# Screening crystals of space group C2/m by volume per atom

To find which of 14 crystals of space group C2/m reaches a volume per atom of 12.96 Å³ within 0.30 Å³, calculations with PBE in CP2K are made candidate by candidate. For every candidate the mean atomic mass is already known, as listed below.

```
candidate  mean atomic mass (u)
Lu2Si2O7                  47.10
HfV2C3                    52.73
BaBiO3                    78.86
NbVGa6                    70.27
Bi                       208.98
KSrFe4As4                 64.98
SnCO4                     32.45
TaNb3N4                   64.46
InAu7O4                  129.80
Zr2NbV2Re                 93.91
Mg4ZrTiO8                 26.02
Ta2Nb5N7                  66.03
Ta2Nb5P7                  74.52
YGaInN3                   52.58
```

Earlier results for crystals of space group C2/m show that those with a higher mean atomic mass mostly have a larger volume per atom, which guides the choice among these candidates. The search starts with NbVGa6, which gives 15.59 Å³. Too high a result calls for a lower mean atomic mass, and YGaInN3, with 52.58 u, gives 12.90 Å³. The crystal thus meets the target within the tolerance, and the search ended.